Finding the biaxial strain in the (0001) plane at which WS2 (P6_3/mmc) reaches a target band gap

Calculations with vdW-DF-cx in SIESTA were used to determine the biaxial strain in the (0001) plane at which WS2 (P6_3/mmc) attains a band gap of 0.832 eV, within 0.006 eV. Only the settings -2, -1, 0, +1 and +2 % are accessible in the present set of runs.

A first calculation at −2 % results in 0.951 eV. 0 % was tried next, because the first run, made at the end of the range of settings, gave a value that was too high and left candidates on one side only. It gave 0.903 eV. Linear estimation from the last two results places the target near +3.0 %, so we ran +2 %, which yields 0.835 eV. This lies within the tolerance, and the search for 0.832 eV ended after three runs.